# Looking through crystals that contain aluminium for the right elastic constant C11

Goal: find a crystal among 15 crystals that contain aluminium with an elastic constant C11 of 97.7 GPa ± 3.0 GPa. Each candidate gets its own PBE+D3(BJ) run in CP2K 2026.2.

The table lists the mean nearest-neighbour distance of each candidate, known from previous calculations.

```
candidate           mean nearest-neighbour distance (Å)
MgAl2As2 (R-3m)                                    2.56
AlGaIn2Sb4 (R3m)                                   2.73
AlInSe3 (P6_3/mmc)                                 2.56
Al4SbP3 (P-43m)                                    2.41
Al4Se3S (P3m1)                                     2.42
AlAs (wurtzite)                                    2.45
AlBAs2 (P-4m2)                                     2.22
Al2GaSb3 (I-4m2)                                   2.66
AlAs (zinc blende)                                 2.46
Al4AsP3 (P-43m)                                    2.38
InAlSb2 (R3m)                                      2.71
AlInBi2 (P3m1)                                     2.80
InAlSb2 (I-42d)                                    2.71
AlInS3 (P6_3/mmc)                                  2.42
LaAlS3 (I-4m2)                                     2.51
```

Past results on crystals that contain aluminium point one way. A larger mean nearest-neighbour distance usually comes with a lower elastic constant C11, and that helps decide what to try.

The first run is for AlAs (wurtzite): 131.0 GPa. Too high. Going to a larger mean nearest-neighbour distance, I picked Al2GaSb3 (2.66 Å), which gives 97.5 GPa. That is the one. Finished after two runs.